We want to know at what pressure the lattice parameter b of NiGe (Pnma) comes to 3.46 Å, give or take 0.01 Å. To find out, we run PBE in VASP 6.6.1. You can pick from 0, 3, 6 and 9 GPa, and no other settings are possible for the runs.

The first setting is 0 GPa, which gives 3.48 Å.

The result so far is too high. Since pressure usually shortens the lattice parameters, the next run uses 6 GPa, which gives 3.44 Å.

A straight line through the last two runs reaches the target at about 3.0 GPa. The nearest setting available is 3 GPa, which gives 3.46 Å.

This value is close enough to the target, and we stop after three runs.